Finding the biaxial strain in the (0001) plane that gives NiO2 (P-3m1) a target band gap

The question is at which biaxial strain in the (0001) plane the band gap of NiO2 (P-3m1) reaches 0.848 eV, within 0.008 eV. I answered it with PBE+D3(BJ) calculations in the unnamed code. You can't pick an arbitrary value here. Runs are possible only at -1.5, -0.75, 0, +0.75 and +1.5 %.

A first calculation at +1.5 % comes out at 0.763 eV.

The first run already used the setting at the end of the range, and the value came out too low. That leaves only the settings on one side to try, so the next run was 0 %. It gave 0.844 eV. That is within the tolerance, so the search stops here.